## The band gap of MgSnO2 (P4mm) versus the pressure, and where it meets the target

Using PBE+D3(BJ) in VASP 6.6.1, I searched for the pressure at which MgSnO2 (P4mm) has a band gap of 1.5 eV, within 0.1 eV. Settings other than 0, 2, 4 and 8 GPa could not be run, so only those values are covered.

At 2 GPa, the first calculation comes out at 1.1 eV. The result falls short, but one point can't tell which way to move. At 4 GPa, the second run gives 0.9 eV.

The last two results, joined by a straight line, hit the target at roughly -2.0 GPa. So next is 0 GPa, giving 1.5 eV. Close enough: the result is within tolerance, and three runs were needed in total.

The full list of runs, kept in the order they were carried out, is below.

| pressure (GPa) | band gap (eV) |
|---|---|
| 2 | 1.1 |
| 4 | 0.9 |
| 0 | 1.5 |